Calculations with PET-OMat-S in UPET were used to determine the pressure at which the lattice parameter a of Si7Sn (R3) reaches 9.620 Å, within 0.010 Å. No settings other than 0, 1.5, 3, 4.5 and 6 GPa were considered in the calculations.

The search is started at 0 GPa, where 9.785 Å is obtained.

The next run used 1.5 GPa, which gave 9.731 Å. This setting was chosen on the side indicated by physics, since pressure usually shortens the lattice parameters and the preceding value was too high.

By a linear estimate from the last two runs, the target lies at about 4.6 GPa. The run is made at the nearest available setting, 4.5 GPa, and gives 9.625 Å.

The deviation from the target is within the tolerance. The search was therefore closed.